We searched for the biaxial strain in the (0001) plane that brought the volume per atom of Ga4InSb4As (R3m) to 28.185 Å³, within 0.080 Å³, using PBEsol calculations in VASP 6.6.1. The available settings were -2, -1, 0, +1 and +2 %, and no runs were made at other values.

The first run, at 0 %, gave 28.573 Å³. The next setting followed from physics: stretching a crystal usually gives it more volume. As the value was too high, we ran −1 %, which gave 28.161 Å³. This was close enough to the target, and we stopped the search at that point.